The task was to set the strain along [0001] under uniaxial stress so that Te (P3_121) had a band gap of 1.088 eV, within 0.006 eV. Calculations with rMGGAC in VASP 6.6.1 answered it. The geometries came from an earlier relaxation with HSE06. We could run the calculations at -1, -0.5, 0, +0.5 and +1 % and at no other settings.

A first run at 0 % came out at 1.134 eV. That was too high. One run did not show which way to go, so we tried -1 %. It gave 1.152 eV.

We had gone the wrong way. We turned back and ran at +0.5 %. It gave 1.089 eV. That fell within the tolerance. No further run was needed.